**RbBe2BO3F2 (R32): biaxial strain in the (0001) plane required for a given volume per atom**

For RbBe2BO3F2 (R32), the volume per atom is to be brought to 12.22 Å³, within 0.02 Å³, by choice of biaxial strain in the (0001) plane. Each run is a calculation with PBEsol in VASP. The set of settings for which results can be obtained is limited to -3.6, -2.4, -1.2 and 0 %.

The search begins at 0 %, where the value is 12.57 Å³. With the value too high, the next setting is chosen on the side indicated by physics: stretching a crystal usually gives it more volume. This gives −2.4 %, with the result 12.33 Å³. From the last two runs, a straight line puts the target near −3.5 %. Taking the closest setting, −3.6 %, gives 12.21 Å³. The result lies within the tolerance, and the search stops here, after three runs.